### Searching crystals that contain silicon for a set effective hole mass

Which of 10 crystals that contain silicon had an effective hole mass of 2.358 mₑ, within 0.100 mₑ? We calculated one candidate after another with RPBE in SIESTA. Before these calculations, the crystal structures were relaxed with PBEsol. The table below lists the minimum direct gap of each candidate from earlier calculations.

| candidate | minimum direct gap (eV) |
|---|---|
| Si11Ge (Cm) | 0.7 |
| Si2Ge3Sn (I-4m2) | 0.4 |
| Si9Ge5 (R3m) | 1.0 |
| HfSi3O8 (P3) | 5.6 |
| HfSiC2 (P3m1) | 0.9 |
| CdCu2SiSe4 (I-4) | 0.8 |
| Si4PbC5 (P3m1) | 1.4 |
| Si4GeSnO12 (C2) | 3.9 |
| Sc2ZnSiO6 (P-6m2) | 0.8 |
| Zr2HfSiO8 (Pmmm) | 1.6 |

We relied on a trend seen earlier for crystals that contain silicon, where those with a larger minimum direct gap mostly also had a larger effective hole mass. For the first candidate, Si4PbC5, the effective hole mass came out as 0.614 mₑ. The result was below the target, so Si4GeSnO12 came next, at a larger minimum direct gap of 3.9 eV. It gave 3.617 mₑ. The result was above the target, so Zr2HfSiO8 came next, at a smaller minimum direct gap of 1.6 eV. It gave 2.643 mₑ. The search closed after three runs without a result. Judged by the values obtained and the rule guiding the search, the minimum direct gap sought lay between 1.4 eV and 1.6 eV. None of the candidates not yet computed fell within those limits. The closest value was 2.643 mₑ, for Zr2HfSiO8.